Which of 9 crystals that contain manganese has a longitudinal speed of sound of 7.849 km/s, within 0.070 km/s? We calculate the longitudinal speed of sound with LDA in VASP, one candidate at a time.

For each candidate, the mean nearest-neighbour distance is available from earlier calculations:

```
candidate,mean nearest-neighbour distance (Å)
MnFe2 (CdI2 type),2.396
MnFe (P4/mmm),2.402
Mn3Fe (Cu3Au type),2.415
MnMo (CsCl type),2.542
Mn3RhN (Pm-3m),1.993
Ti2MnCr (Heusler),2.539
MnNi2 (CdI2 type),2.405
VMn (CsCl type),2.435
TaMnAlIr (F-43m),2.608
```

Among crystals that contain manganese, a larger mean nearest-neighbour distance has mostly gone with a lower longitudinal speed of sound in earlier results. This guides which candidate to try next.

MnMo is the first candidate. Its result is 6.299 km/s.

The result lies below the target, so we pick MnFe2, whose mean nearest-neighbour distance of 2.396 Å is smaller. Its result is 7.827 km/s.

This crystal meets the target within the tolerance, and no further candidates need to be checked.